### Finding a crystal with a target minimum direct gap among crystals of space group P-3m1

Among 13 crystals of space group P-3m1, we look for a minimum direct gap of 0.43 eV within 0.09 eV, calculating one candidate after another with vdW-DF-C09 in SIESTA. Below is the formation energy of each candidate, as obtained in earlier calculations.

```
candidate    formation energy (eV/atom)
Sc2Zn2S5                        −1.6200
Mg3P2                           −0.6627
CdH2O2                          −1.1743
Sc2GeSb2Te7                     −0.5703
Pb3Te2Se                        −0.4676
GaInCu2O4                       −1.2966
Zn2Al2S5                        −1.1330
Hf2CN4                          −1.4282
Mg3As2                          −0.6454
Ag2PbS2                         −0.3703
Lu2O3                           −3.7906
BaAg2S2                         −1.1054
ScGaCu2O4                       −2.0062
```

Among crystals of space group P-3m1, a higher formation energy has mostly gone with a smaller minimum direct gap in earlier results, and the search uses this as a guide.

The calculation for Sc2Zn2S5, the first candidate, yields a minimum direct gap of 1.80 eV. To bring the value down, the next candidate has a higher formation energy. This is Ag2PbS2 at −0.3703 eV/atom, giving 0.39 eV. With this, the crystal that was looked for is found.